The question addressed here is which share of Te replaced by Se yields a density of 8.09 g/cm³ for FeTe2 (Pnnm), within 0.05 g/cm³. It is answered by r2SCAN calculations in the unnamed code. Only the settings 0, 25, 50, 75 and 100 % could be sampled in the runs.

The first calculation, at 75 %, gives 7.46 g/cm³. The result falls short of the target. The direction of change cannot be inferred from one run alone, so a second run is made at 100 %. It gives 7.19 g/cm³. A straight line through the last two results reaches the target at about 17 %. The nearest available setting, 25 %, gives 7.91 g/cm³. A linear estimate from the last two runs places the target at about 6 %. The calculation is therefore performed at 0 %, the closest available setting, and yields 8.12 g/cm³. This result meets the target within the tolerance. The search was accordingly concluded, four runs having been made in all.